**The mean nearest-neighbour distance of SnS2 (single layer) as a function of biaxial strain in its plane**

I now ask what biaxial strain in its plane brings the mean nearest-neighbour distance of SnS2 (single layer) to 2.5838 Å, allowing a tolerance of 0.0010 Å. To find out, I carried out a series of PBEsol calculations in VASP. The available data are limited to the settings 0, +0.75, +1.5 and +3 %.

A first calculation at 0 % yields 2.5695 Å. It is known that stretching a crystal usually moves its atoms apart. With the current value too low, this points me towards +0.75 %, where the result is 2.5769 Å. The straight line through the previous two results meets the target near +1.45 %. I chose +1.5 % as the closest setting and obtained 2.5843 Å. With this result inside the tolerance, no further runs are needed. The search took three runs.